Aim of this series: the biaxial strain in the (0001) plane giving AlN (wurtzite) a density of 3.317 g/cm³ within 0.005 g/cm³, found from runs with PBEsol in Quantum ESPRESSO 7.5. The runs were limited to -2.25, -1.5, -0.75 and 0 %. No other settings were possible.

Started at -2.25 %. Result: 3.356 g/cm³. Result too high. Because stretching a crystal usually lowers its density, the search moved to -0.75 %, which returned 3.282 g/cm³. A straight line through the last two runs reached the target at about -1.46 %. The nearest available setting was -1.5 %, which gave 3.318 g/cm³. That met the target within the tolerance. The search was closed after three runs.